For BeS (zinc blende), the question is which isotropic strain yields a minimum direct gap of 5.51 eV within 0.02 eV. Calculations with PBE, carried out in the unnamed code, provide the answer. Calculations are available only at the following settings: -0.5, 0, +1, +1.5 and +2.5 %.

The first run, at +2.5 %, gives 5.15 eV. A value that is too low at the very end of the range leaves only one direction open. The search accordingly moves to +1.5 %, where the result is 5.38 eV. From a linear estimate based on the last two runs, the target should lie near +0.93 %. A run at the nearest available setting, +1 %, gives 5.50 eV. With the result now inside the tolerance, the search ends. It required three runs in all.